Using PBE in GPAW, we calculate the formation energy of 11 crystals of space group C2/m one by one until a value of −0.6063 eV/atom, within 0.0900 eV/atom, is found.

For all candidates, the mean atomic mass is known in advance, as given in the following table.

```
candidate,mean atomic mass (u)
Zr3CN2,52.3
TaW7,183.5
Ta3AlCo8,86.8
Zn2CdSnO4,53.2
CuAuSn2,124.5
Zn2As2O7,35.7
Al3InN4,31.5
Ti3WO8,38.0
MnGa2FeF10,31.4
Pb6Se5S,139.2
Li12IBr2Cl9,28.7
```

For crystals of space group C2/m, earlier results indicate that the formation energy is mostly higher when the mean atomic mass is higher. The search makes use of this.

A first calculation for MnGa2FeF10 yields −2.3420 eV/atom. This is too low, so a crystal with a higher mean atomic mass comes next: Pb6Se5S, whose mean atomic mass is 139.2 u. It gives −0.5563 eV/atom. This crystal is therefore the one that was sought, and the search ends after two runs.